The task is to find which of 13 crystals that contain nitrogen has an elastic constant C11 of 143.89 GPa, within 20.00 GPa. Single-candidate runs with PBEsol in VASP 6.6.1 are used.

For each candidate, the formation energy from earlier calculations is as follows.

| candidate | formation energy (eV/atom) |
|---|---|
| AlBN2 (P3m1) | -1.071 |
| Hf2TiN3 (P-3m1) | -1.953 |
| LiRuN (P6_3mc) | -0.166 |
| Sn3N4 (I-43d) | 0.192 |
| Ti4CN3 (Pm-3m) | -1.719 |
| BeAl2SiN4 (I-42m) | -1.399 |
| Hf5SiN8 (F-43m) | -1.603 |
| AlIn3N4 (Pm-3m) | -0.070 |
| SrZn2N2 (P-3m1) | -0.395 |
| ScZn2PN4 (I-4) | -0.834 |
| Hf2TaC2N (P-3m1) | -1.288 |
| Cd3BN3 (P4/mmm) | 0.153 |
| KYMgN2 (P-4m2) | -0.738 |

The selection uses a trend seen in earlier results for crystals that contain nitrogen: a higher formation energy mostly comes with a lower elastic constant C11.

First, Sn3N4 is calculated, giving 96.81 GPa. Since the result falls short of the target, the search turns to AlIn3N4, whose formation energy is lower, at -0.070 eV/atom. Its result is 308.15 GPa. By a linear estimate, the target corresponds to a formation energy of roughly 0.134 eV/atom. Of those left, Cd3BN3, at 0.153 eV/atom, is the closest and yields 204.36 GPa. Search ended without a match. From the results obtained and the search rule, the wanted crystal should have a formation energy between 0.153 eV/atom and 0.192 eV/atom. No untried candidate falls in this interval. Closest result: Sn3N4, with 96.81 GPa.